Goal: an effective hole mass of 2.9 mₑ, within 0.1 mₑ, among 12 crystals of three elements. One candidate per run, calculated with r2SCAN+D3(BJ) in VASP.

Earlier calculations give the band gap of each candidate:

| candidate | structure | band gap (eV) |
|---|---|---|
| TeH8C13 | P2/c | 2.26 |
| Zr3Se2S4 | P-1 | 0.94 |
| ZrHfSe4 | P2/c | 0.69 |
| Al3In2As5 | R3m | 1.32 |
| Hf4TiSe10 | C2/m | 0.34 |
| SbAs3Se6 | Pmc2_1 | 0.61 |
| Ga4TeSe3 | Cm | 1.13 |
| Ge3Bi2O9 | P6_3/m | 3.60 |
| AlAuSe2 | I-42d | 0.67 |
| BiSbSe3 | R3m | 0.38 |
| W3MoS8 | Imm2 | 1.04 |
| Be4I5Br3 | P1 | 4.74 |

The choice is guided by earlier results for crystals of three elements: a larger band gap there mostly comes with a larger effective hole mass.

The search starts with Ga4TeSe3, whose effective hole mass comes out as 0.3 mₑ.

Next, with a larger band gap: Be4I5Br3 (4.74 eV), giving 2.9 mₑ.

The search stops here, since this crystal matches 2.9 mₑ.